Using UPET 0.3.1 with PET-OMAD-S, we vary the biaxial strain in the (0001) plane for TaW2N3 (P-6m2) until its in-plane stress comes to 5.245 GPa, within 1.000 GPa. The available runs cover -2, -1, +1 and +2 % and no other settings.

Starting from -1 %, the calculation returns -5.651 GPa.

So far the result is too low. It is known that more stretching needs more tensile stress. This points to +1 % as the next setting, which yields 5.171 GPa.

This is within the tolerance, so the search stops here.